I looked for the pressure at which the minimum direct gap of BaZrN2 (P4/nmm) reaches 1.37 eV, within 0.01 eV, by calculating it with rSCAN in Quantum ESPRESSO 7.5. I took the geometries from a prior relaxation with r2SCAN. Only 0, 4, 8, 12 and 16 GPa can be used as settings.

I started at 0 GPa, which gives 1.46 eV.

First run: an extreme setting, and the value is too high. There is nothing further out in that direction, so the search moves the other way. 8 GPa gives 1.37 eV.

That is close enough to the target of 1.37 eV, and no further runs were needed.